Targeting a given band gap within crystals that contain silicon

The search covers 8 crystals that contain silicon, looking for a band gap of 1.91 eV with a tolerance of 0.03 eV. Each candidate is calculated separately with PBEsol0 in VASP 6.6.1.

The search can draw on the mean atomic mass, which is known for every candidate:

| candidate | mean atomic mass (u) |
|---|---|
| CaSiAs2 (I-42d) | 54.50 |
| MgSiAs2 (I-42d) | 50.56 |
| Ga2CdSiAs4 (I-42m) | 72.45 |
| Be2SiSnSb2As2 (P1) | 69.77 |
| Be2SiSnSb4 (I-4) | 81.48 |
| Be2SiSnAs4 (I-4) | 58.06 |
| In2CdSiAs4 (I-42m) | 83.73 |
| GaInCdSiAs4 (I-4) | 78.09 |

Among crystals that contain silicon, a higher mean atomic mass mostly goes with a smaller band gap, according to earlier results. The search uses this trend to pick the next candidate.

The search opens with GaInCdSiAs4, at 1.80 eV.

This is too low, so a crystal with a lower mean atomic mass is next: Ga2CdSiAs4, with 72.45 u. It gives 1.93 eV.

This crystal is the one sought, which ends the search after two runs.